**Dependence of the Poisson's ratio of Si (diamond) on share of Si replaced by Ge**

Calculations with LDA, performed in CP2K, were used to establish at which share of Si replaced by Ge the Poisson's ratio of Si (diamond) came to 0.2223 within a tolerance of 0.0010. Runs were possible only at the following settings: 0, 25, 50, 75 and 100 %.

The first run, at 25 %, gave 0.2165. This was lower than the target. A single result did not show in which direction to move, so the calculation was repeated at 75 %, which gave 0.2028. A linear estimate from the last two runs placed the target near 4 %. The run was made at the closest available setting, 0 %, and gave 0.2228. This met the target of 0.2223 within the tolerance, and no further runs were made.